# Selecting from crystals that contain nitrogen by band gap

Among 10 crystals that contain nitrogen, we seek one whose band gap is 2.47 eV, to within 0.10 eV. Runs in Quantum ESPRESSO with LDA give the band gap candidate by candidate. A prior relaxation with rev-vdW-DF2 supplies the structures used here. The mean atomic mass of each candidate, known beforehand, appears below.

```
candidate  structure  mean atomic mass (u)
BN          P6_3/mmc                    12
YGa2BN4         P3m1                    37
Ga2InBN4        P3m1                    40
InBPN          P-6m2                    43
Ag4NCl         P-6m2                    80
Al2GaBN4        Pmm2                    24
Al5BN6         P-62m                    19
AlIn2B3N6        P-6                    31
In4B2P3N3       P3m1                    51
AlGa3B2N6       Amm2                    28
```

The choice follows a trend seen in earlier results for crystals that contain nitrogen. Those with a higher mean atomic mass mostly have a smaller band gap.

The first calculation treats InBPN and yields 0.00 eV. The result falls short of the target. We move to a lower mean atomic mass and pick BN (12 u), which gives 3.36 eV. The last two results, joined by a straight line, call for a mean atomic mass near 20 u. Among the candidates left, Al5BN6 at 19 u comes nearest and gives 2.22 eV. The search ends without a match. The results so far and the search rule place the wanted crystal at a mean atomic mass between 12 u and 19 u, but no untried candidate falls in that range. The closest result is that of Al5BN6, at 2.22 eV.